In this exercise, we search 11 films that contain cadmium for one with an ionisation energy of 4.777 eV, to within 0.080 eV. Each candidate is calculated separately with PBE in SIESTA. The following table shows the band gap for all candidates, known from earlier calculations.

```
candidate,crystal structure,film,band gap (eV)
MgZnCdO3(11-20),P3m1,9.4 Å,0.856
ZnCd2Se2S(010),Cm,8.4 Å,1.795
Cd4Se3S(010),Cm,8.7 Å,1.756
CdZnS2(11-20),R3m,11.8 Å,1.978
MgZn3Cd2O6(10-10),–,"10 Å, Cd at the surface",1.203
SrCd2P2(0001),–,"15 Å, Cd at the surface",0.794
SrCdPbP2(0001),–,"15 Å, Pb at the surface",0.382
Cd2PCl(11-20),P3m1,4.3 Å,2.018
Cd7Se2S5(110),–,"15 Å, Se at the surface",1.431
Cd4HgTe5(100),Imm2,7.0 Å,1.491
CdS(110),zinc blende,10.5 Å,1.721
```

Earlier results for films that contain cadmium show that those with a larger band gap mostly have a higher ionisation energy. We use this to guide the choice.

The first candidate is CdS(110), and its ionisation energy comes out as 5.875 eV. The result is above the target. We therefore pick a crystal with a smaller band gap, MgZn3Cd2O6(10-10) (1.203 eV), and get 5.516 eV. The value is too high, so we choose SrCd2P2(0001), which has a smaller band gap of 0.794 eV. The calculation gives 3.953 eV. A straight line through the last two results puts the target at a band gap of about 1.010 eV. Of the remaining candidates, MgZnCdO3(11-20) (0.856 eV) comes nearest, and it gives 4.802 eV. That is close enough: MgZnCdO3(11-20) gives 4.802 eV. The search is finished after four runs.